This entry searches for the strain along [1-100] under uniaxial stress at which HfSiC2 (P3m1) has an isotopically pure lattice thermal conductivity at 300 K of 36.63 W/(m K), within 0.30 W/(m K). All runs use PBEsol in VASP 6.6.1. Runs are available only at 0, +1, +2 and +3 %.

Starting at 0 % gives 42.26 W/(m K).

The first run used the setting at the end of the range, and its value was too high. Only settings on one side remain. The next run uses +2 % and gives 39.24 W/(m K).

The last two runs, joined by a straight line, point to about +3.7 %. The closest available setting is +3 %, which gives 36.60 W/(m K).

That is close enough to 36.63 W/(m K). Search done after three runs.